A crystal with a prescribed density from among crystals that contain phosphorus

Among 9 crystals that contain phosphorus, I looked for one with a density of 4.232 g/cm³ within 0.070 g/cm³, calculating the density with GFN1-xTB in tblite for one candidate at a time. I list below the mean atomic mass of each candidate, which is known in advance.

```json
[
  {"candidate": "Al2Ga2As2PN", "structure": "Cm", "mean atomic mass (u)": 48.53},
  {"candidate": "GaIn4As2P3", "structure": "R3m", "mean atomic mass (u)": 77.18},
  {"candidate": "Al2Ga4SbAs3P2", "structure": "Cm", "mean atomic mass (u)": 61.78},
  {"candidate": "Al3GaAsP3", "structure": "Cm", "mean atomic mass (u)": 39.81},
  {"candidate": "Al5GaAs5P", "structure": "Cm", "mean atomic mass (u)": 50.85},
  {"candidate": "ScB7P8", "structure": "P-6m2", "mean atomic mass (u)": 23.03},
  {"candidate": "In5AsP4", "structure": "Cm", "mean atomic mass (u)": 77.29},
  {"candidate": "BP", "structure": "WC type", "mean atomic mass (u)": 20.89},
  {"candidate": "Al5InAs4P2", "structure": "Pmm2", "mean atomic mass (u)": 50.95}
]
```

Among crystals that contain phosphorus, a higher mean atomic mass has in earlier calculations mostly gone together with a higher density, and I relied on this to choose the next candidate. I started the search with In5AsP4, whose density came out as 4.778 g/cm³. That is too high. Moving to a lower mean atomic mass, I calculated Al5InAs4P2, whose mean atomic mass is 50.95 u, and found 3.805 g/cm³. Drawing a straight line through the two most recent points, I expect the target at a mean atomic mass of roughly 62.51 u. I therefore calculated Al2Ga4SbAs3P2, whose mean atomic mass of 61.78 u is the closest left, and obtained 4.383 g/cm³. After three runs, the search ends without a match. The results so far, together with the rule that guided the search, place the wanted crystal at a mean atomic mass between 50.95 u and 61.78 u, yet none of the untried candidates falls in that interval. The closest value I obtained was 4.383 g/cm³, for Al2Ga4SbAs3P2.